Screening crystals that contain sodium by isotopically pure lattice thermal conductivity at 300 K

This search goes through 10 crystals that contain sodium, calculating one isotopically pure lattice thermal conductivity at 300 K at a time with PBEsol in Quantum ESPRESSO, until one comes within 1.0 W/(m K) of 13.4 W/(m K).

We start from the transverse speed of sound of each candidate, which earlier calculations have already provided:

| candidate | structure | transverse speed of sound (km/s) |
|---|---|---|
| NaCoO2 | R-3m | 4.3 |
| Na2S | antifluorite | 3.1 |
| NaBO2 | I-42d | 5.4 |
| NaMgAs | P4/nmm | 2.7 |
| NaRhO2 | R-3m | 3.4 |
| NaNbO2 | P6_3/mmc | 4.1 |
| NaNbSe2 | P6_3/mmc | 2.7 |
| NaZnAs | P4/nmm | 2.3 |
| Cs2NaYF6 | Fm-3m | 2.1 |
| NaTlO2 | R-3m | 2.3 |

The choice of candidate is guided by earlier results for crystals that contain sodium, in which a higher transverse speed of sound mostly came with a higher isotopically pure lattice thermal conductivity at 300 K.

First, we calculate Cs2NaYF6. The result is 0.8 W/(m K). The value lies below the target. We therefore choose a crystal with a higher transverse speed of sound, namely Na2S (3.1 km/s), which gives 5.7 W/(m K). The value falls short of the target, so we go to a higher transverse speed of sound. For NaRhO2 (transverse speed of sound 3.4 km/s), the result is 36.7 W/(m K). The search ends without finding the crystal. As the rule guiding the search and the results so far suggest, its transverse speed of sound should be between 3.1 km/s and 3.4 km/s. No candidate that has not yet been tried lies in this interval. Of the crystals computed, Na2S gave the closest value, 5.7 W/(m K).